Aluminium-doped crystals that contain silicon: screening by substitution energy

Candidates are 14 aluminium-doped crystals that contain silicon. Want substitution energy at 1.0 eV, within 0.1 eV. PET-OMAD-S in UPET, one at a time. Known from earlier runs: the change in volume per atom of each candidate. See the table.

| candidate | crystal structure | defect | change in volume (%) |
|---|---|---|---|
| TiTa2Si2 | P4/mbm | Al-doped, cell of 30 atoms | 0.69 |
| Si | Ia-3 | Al-doped, cell of 32 atoms | 0.40 |
| Ta5Si3 | I4/mcm | Al-doped, cell of 32 atoms | 0.63 |
| Si4Ge2SnC3 | R3m | Al-doped, cell of 30 atoms | -0.10 |
| CdSiTeC | P3m1 | Al-doped, cell of 36 atoms | 0.01 |
| Si5Ge3 | Pm | Al-doped, cell of 32 atoms | 0.87 |
| NiPdSiGe | Pm | Al-doped, cell of 32 atoms | -0.32 |
| Si3GeO8 | P2/m | Al-doped, cell of 48 atoms | -0.04 |
| WMoSi2C4 | P3m1 | Al-doped, cell of 32 atoms | 0.91 |
| TiSi2 | Cmcm | Al-doped, cell of 30 atoms | 0.54 |
| Si3Ge4C | R3m | Al-doped, cell of 32 atoms | 0.40 |
| Pd2Si | P-62m | Al-doped, cell of 27 atoms | 0.58 |
| Si3C | R3m | Al-doped, cell of 28 atoms | 0.56 |
| WSiGe | Cm | Al-doped, cell of 45 atoms | -0.08 |

Among aluminium-doped crystals that contain silicon, earlier results link a larger change in volume per atom to a higher substitution energy in most cases. The choice follows this.

Started with Al-doped TiTa2Si2. Got 1.2 eV. The value is too high. With a smaller change in volume per atom of 0.63 %, Al-doped Ta5Si3 is next and gives 1.0 eV. Result for Al-doped Ta5Si3 is 1.0 eV, close enough to 1.0 eV. Search ends after two runs.